## Among films that contain lithium, one with the right ionisation energy

Among 9 films that contain lithium, we look for one whose ionisation energy is 7.022 eV, give or take 0.090 eV, using PBEsol in Quantum ESPRESSO 7.5 to calculate one candidate after another.

Earlier calculations give the band gap of each candidate, as listed below.

| candidate | crystal structure | film | band gap (eV) |
|---|---|---|---|
| Li3N(11-20) | P6/mmm | 12.6 Å | 0.735 |
| NaLiCl2(110) | – | 7 Å, Na at the surface | 4.563 |
| Na3LiO2(111) | – | 13 Å, Li at the surface | 2.145 |
| LiBr(001) | rock salt | 8.1 Å | 4.883 |
| Li4PC2N3(110) | Amm2 | 4.0 Å | 3.361 |
| Li5BrCl4(010) | Immm | 7.7 Å | 4.826 |
| Li2HCl(10-10) | R-3m | 4.8 Å | 3.465 |
| LiAg2Br3(100) | Cmmm | 8.4 Å | 0.889 |
| LiCl(001) | rock salt | 10.2 Å | 5.918 |

Among films that contain lithium, a larger band gap has mostly gone with a higher ionisation energy in earlier results, and the search uses this to pick candidates. First up is NaLiCl2(110), which gives 6.014 eV. That is too low, so the next candidate should have a larger band gap: LiCl(001), at 5.918 eV. It gives 7.070 eV. The value lies within the tolerance, which makes this crystal the answer to the search.